The question to be answered is which of 12 crystals that contain aluminium has a minimum direct gap of 0.5 eV, within 0.1 eV. The minimum direct gap is calculated for one candidate at a time with PBE+D3 in CP2K. Earlier calculations provide the volume per atom for every candidate, as given in the following table.

```
candidate           volume per atom (Å³)
Al4Sb3P (Pmm2)                    27.155
Al2In4As3P3 (Pmm2)                25.486
CaAlSiH (P3m1)                    17.079
AlGaSbAs (R3m)                    26.649
Al2GaAs2P (I-4m2)                 22.383
Al4SbAs3 (Amm2)                   24.829
AlGa2InO6 (Cm)                    11.403
AlGaBP3 (P3m1)                    17.550
Al4Sb3P (R3m)                     27.409
LaAlO3 (Imma)                     11.003
GaAlSb2 (P-4m2)                   29.683
AlGa2SbAs2 (I-4m2)                25.347
```

Among crystals that contain aluminium, a larger volume per atom has mostly been found to go with a smaller minimum direct gap. The choice of candidates is guided accordingly.

The first candidate chosen is LaAlO3. Its minimum direct gap is calculated as 3.7 eV.

Since the result exceeds the target, the next candidate should have a larger volume per atom. GaAlSb2 is chosen (29.683 Å³), and 0.5 eV is obtained.

This result is within the tolerance of the target, so the search among the crystals is complete.